Using MACE-MPA-0 in MACE, we searched for the pressure giving a density of 5.93 g/cm³ for K2TaNbO6 (P4/mmm), to within 0.02 g/cm³. Only the settings 0, 5, 10 and 15 GPa were accessible to the calculations.

The search began at 0 GPa, with a result of 5.63 g/cm³.

So far the value had been too low. As pressure raises the density, the search continued at 10 GPa, where the result was 5.94 g/cm³. That result lay close enough to the target of 5.93 g/cm³, so no further runs were made.